# Selection of crystals that contain selenium by minimum direct gap

The search looked for a minimum direct gap of 1.452 eV, within 0.040 eV, among 10 crystals that contain selenium. Each candidate was calculated in turn in VASP 6.6.1 at the SCAN+rVV10 level. The mean nearest-neighbour distance of each candidate, known from earlier calculations, was as follows.

```
candidate      structure  mean nearest-neighbour distance (Å)
AlAgSe2             R-3m                               2.4739
MgCu2SiSe3S           Cm                               2.2696
HfSe2               R-3m                               2.6580
GeSe2              I-42d                               2.3712
Se2C              rutile                               1.6920
Zn3CdSe4           P-4m2                               2.4701
MgCd3Se2S2           R3m                               2.5495
CdSe         zinc blende                               2.6421
Al3CuP2Se2         P-4m2                               2.3725
InSe               P-6m2                               2.6424
```

Among crystals that contain selenium, a larger mean nearest-neighbour distance had mostly gone with a smaller minimum direct gap in earlier results. The choice was guided by this.

First, InSe was taken, giving a minimum direct gap of 0.654 eV.

A candidate with a smaller mean nearest-neighbour distance was needed because the result was too low. MgCu2SiSe3S, with 2.2696 Å, gave 1.455 eV.

This was the crystal sought, and the search ended after two runs.